We ask at which biaxial strain in the (10-10) plane the density of AlIn4P5 (R3m) reaches 4.280 g/cm³, within 0.010 g/cm³. We answer this with PET-OMat-S calculations in UPET 0.3.1. Calculations are available only at -2.4, -1.2, 0, +1.2 and +2.4 %.

At 0 %, the first calculation yields 4.218 g/cm³.
The current result is too low. It is known that stretching a crystal usually lowers its density. This points to −1.2 %, which yields 4.283 g/cm³.
This is within the tolerance, so no further run is needed.